Our task is to find the pressure at which PbTe (rock salt) has a shortest interatomic distance of 3.040 Å, within 0.020 Å. Calculations with r2SCAN, run in the unnamed code, will answer it. The choice is restricted to -2, -1, 0, 0.9, 4.5, 9, 15, 22.5 and 30 GPa, since these are the only settings at which a run can be made.

At 0 GPa, the starting point, the result is 3.267 Å. So far the value is too high. Physics gives a clear hint here: pressure usually brings the atoms closer together. Following that hint, we move to 0.9 GPa and obtain 3.245 Å.

The last two points, joined by a straight line, reach the target at about 9.29 GPa. At 9 GPa, the nearest setting, the result is 3.106 Å. Drawing a straight line through the last two results, we expect the target at roughly 12.85 GPa. We run at 15 GPa, the closest available setting, and obtain 3.037 Å. The run at 15 GPa, with 3.037 Å, meets the target, and we stop after four runs.